Search among crystals of space group I-4 that contain phosphorus for a given density

Among 10 crystals of space group I-4 that contain phosphorus, which one reaches a density of 3.228 g/cm³ within 0.070 g/cm³? r2SCAN calculations in the unnamed plane-wave code test one candidate at a time. The mean atomic mass of the candidates, known in advance, is listed below.

```
candidate   mean atomic mass (u)
MgZnSiGeP4                  39.3
CdCuGe2P4                   55.6
MgCdSi2P4                   39.6
ZnCdGe2P4                   55.9
Mg2GeSnP4                   45.5
Li2CuPS4                    29.6
GaPO4                       27.4
Mg2SiGeP4                   34.2
Na2CuPS4                    33.6
MgCdSn2P4                   62.3
```

Among crystals of space group I-4 that contain phosphorus, a higher mean atomic mass has mostly gone with a higher density in earlier results, and the search uses this as a guide. The calculation for MgCdSn2P4 comes first and yields 4.093 g/cm³. The result is too high. A crystal with a lower mean atomic mass follows, CdCuGe2P4 at 55.6 u, and gives 4.516 g/cm³. The result for CdCuGe2P4 moved away from the target, against the rule of thumb, so the mean atomic mass is not all that counts. To lower the result, a crystal with a lower mean atomic mass is taken: Mg2SiGeP4 (34.2 u). Its result is 2.644 g/cm³. The last two results, joined by a straight line, call for a mean atomic mass near 40.9 u. Among those left, MgCdSi2P4 (39.6 u) is closest. It gives 3.125 g/cm³. The result is too low. A crystal with a higher mean atomic mass follows, Mg2GeSnP4 at 45.5 u, and gives 3.211 g/cm³. This is the crystal that was looked for, and the search stops here.